The task is to find the pressure that gives SrRuO3 (I4/mcm) a lattice parameter a of 5.493 Å within 0.002 Å. Each run is an r2SCAN calculation in VASP. We can run the calculations at 0, 1.5, 3 and 4.5 GPa and at no other setting.

The first run, at 0 GPa, gives 5.523 Å. So far the value is too high. The next setting follows from the fact that pressure usually shortens the lattice parameters, which points to 3 GPa. Its result is 5.492 Å.

That result is within the tolerance of the target, which ends the search. Between the calculated points, 5.493 Å would be hit at about 2.90 GPa.